Searching over the pressure for a wanted lattice parameter c of NbS2 (P6_3/mmc)

Our goal is a lattice parameter c of 11.17 Å for NbS2 (P6_3/mmc), within 0.04 Å, and the setting we can change is the pressure. We find it by running PBE+D3(BJ) calculations in VASP. It helps to know from the start that runs are possible only at 0, 2, 4, 6 and 8 GPa and at no setting in between.

The first run, at 0 GPa, gives 11.89 Å. The value so far is too high. We know that pressure usually shortens the lattice parameters, so the next setting should lie on the side this points to. We try 4 GPa, which gives 11.43 Å. A linear estimate from the last two runs puts the target at about 6.3 GPa. The nearest setting we can use is 6 GPa, which gives 11.30 Å. If we draw a straight line through the last two results, it meets the target at roughly 8.0 GPa. We take the closest available setting, 8 GPa, and get 11.19 Å. We have reached 11.17 Å within the tolerance, and the search ends here.

The following table gathers the runs we have just walked through, from first to last.

```
pressure (GPa)	c (Å)
0	11.89
4	11.43
6	11.30
8	11.19
```